For W3MoS8 (P-6m2), which biaxial strain in the (0001) plane gives a minimum direct gap of 1.792 eV, to within 0.010 eV? Calculations with rev-vdW-DF2, run in Quantum ESPRESSO, will tell us. Structural relaxation was done beforehand, with PBE+D3(BJ). The set of available settings is limited to -2.25, -1.5, -0.75 and 0 %.

Starting at 0 %, we obtain 1.514 eV. At the extreme setting the value is too low. With no setting further out to try, the search has to continue on the opposite side, and -1.5 % is the next candidate. Its result is 1.695 eV. A linear estimate from the last two runs puts the target at about -2.30 %. The nearest setting we can use is -2.25 %, giving 1.792 eV. The target of 1.792 eV is met within the tolerance, and the search ends here.